## Search over biaxial strain in the (001) plane for the target density of TiSiN2O (Cc)

The goal is the biaxial strain in the (001) plane that brings the density of TiSiN2O (Cc) to 2.80 g/cm³, with a tolerance of 0.01 g/cm³. The runs use PBEsol in the unnamed code. Our setup supports runs at -1.2, 0, +1.2 and +2.4 % only.

At 0 %, the first calculation yields 2.83 g/cm³. Because stretching a crystal usually lowers its density, a result that is too high points to +2.4 % as the next setting. That run gives 2.76 g/cm³.

A straight line through the two latest results meets the target near +1.0 %, so the next run uses +1.2 % and returns 2.79 g/cm³. The target of 2.80 g/cm³ is met within the tolerance, so no further run is needed.